### Which pressure gives Al3GaB2N6 (P3m1) the wanted lattice parameter c

Using r2SCAN in VASP 6.6.1, I searched for the pressure at which Al3GaB2N6 (P3m1) has a lattice parameter c of 14.292 Å, to within 0.008 Å. The available runs cover 0, 2.5, 5 and 10 GPa and nothing in between.

The run at 0 GPa comes out at 14.443 Å. With the value too high, I used what is known from physics: pressure usually shortens the lattice parameters. That pointed me to 2.5 GPa, and the run gave 14.402 Å.

A straight line through the last two runs reaches the target at about 9.2 GPa. The nearest setting available is 10 GPa, which gives 14.292 Å. This result meets the target within the tolerance, and three runs were enough.